# Finding the share of O replaced by N at which LiVMnO4 (Cmcm) reaches a target lattice parameter a

The question addressed here is the share of O replaced by N needed for the lattice parameter a of LiVMnO4 (Cmcm) to reach 5.7513 Å within 0.0030 Å. It is answered by r2SCAN calculations run in the unnamed plane-wave code. Calculations are available only at 0, 4.17, 6.25 and 12.5 %.

Beginning at 6.25 %, the calculation returns 5.7198 Å. This is too low, and a single run does not show which direction raises it, so a second run is made at 12.5 %. It gives 5.6944 Å. Reversing the direction of the last step, the next run at 4.17 % gives 5.7304 Å. The last step went in the right direction but not far enough, so the next run is made further on, at 0 %. It gives 5.7511 Å. This meets the target 5.7513 Å within the tolerance, and no further run is needed.